Search over thickness of a film with (100) faces for a target surface energy of MnMo (Cmmm)

This section finds the thickness of a film with (100) faces giving MnMo (Cmmm) a surface energy of 2.438 J/m², within 0.002 J/m², using PBE calculations in Quantum ESPRESSO. The permitted settings are 6.2, 7.8, 9.3 and 10.9 Å. No other values can be requested.

The first run, at 6.2 Å, gives 2.517 J/m².

After the first run, at a boundary setting, the value exceeded the target. The search continues on the one remaining side with 7.8 Å, which yields 2.437 J/m².

That lies within the tolerance, so no further runs are made.